The question here was which of the 12 crystals of space group I-4 reaches a maximum zone-centre phonon frequency without LO shift of 1004 cm⁻¹ to within 30 cm⁻¹. I used PET-MAD-S 1.6 in UPET 0.3.1 and calculated the candidates one after the other.

I started from earlier calculations of the bulk modulus, which I collected for all candidates in this table:

| candidate | bulk modulus (GPa) |
|---|---|
| Si4Ge5Sn | 72.04 |
| Li2AlInSe4 | 35.79 |
| BaW2PbO8 | 67.75 |
| Hf2ZnGeP4 | 63.95 |
| Al4GaAs5 | 67.12 |
| Si5CN8 | 279.87 |
| Li2AlInTe4 | 26.52 |
| Al2CuAgS4 | 73.62 |
| Li2AlInS4 | 43.71 |
| HfSi5N8 | 239.57 |
| GaIn4As5 | 56.40 |
| HfSi4C5 | 203.72 |

Earlier results for crystals of space group I-4 show that those with a higher bulk modulus mostly have a higher maximum zone-centre phonon frequency without LO shift. I used this to guide my choice.

My first calculation was for Hf2ZnGeP4, with a result of 362 cm⁻¹.

Because the result was too low, I looked for a higher bulk modulus and chose HfSi5N8 at 239.57 GPa. I got 986 cm⁻¹.

This crystal is the one I was looking for, so the search ended there.